# TaS2 (R-3m) and pressure: a step-by-step search for a wanted Fermi velocity

Here we search for the pressure that brings the Fermi velocity of TaS2 (R-3m) to 5.377 ×10⁵ m/s, to within 0.020 ×10⁵ m/s. Each trial is a calculation with rev-vdW-DF2 in VASP 6.6.1. Only 0, 2, 4 and 6 GPa are available as settings for the runs, and any answer must be chosen from among them.

A first run at 0 GPa gives us 5.190 ×10⁵ m/s. Since the first run sat at the edge of the available settings and its value was too low, all remaining candidates lie on one side. Of these, 2 GPa comes next, and it gives 5.375 ×10⁵ m/s. That result is close enough to the target, 5.377 ×10⁵ m/s, and the search ends after two runs.